The aim here is to find the pressure at which HfS2 (CdI2 type) has a shortest interatomic distance of 2.437 Å, within 0.008 Å. The calculations use PBEsol in the unnamed plane-wave code. The available runs cover -2, -1, 0, 1.8, 4.2, 9, 18, 30, 45 and 60 GPa, and nothing in between or beyond.

The search begins at 0 GPa, with a result of 2.516 Å. So far the result is too high. We know that pressure usually brings the atoms closer together, so the search moves to 30 GPa. That run gives 2.410 Å.

A straight line through the last two runs reaches the target at about 22.4 GPa. The nearest available setting is 18 GPa, which gives 2.442 Å. The run at 18 GPa gives 2.442 Å, close enough to 2.437 Å. That took three runs in total.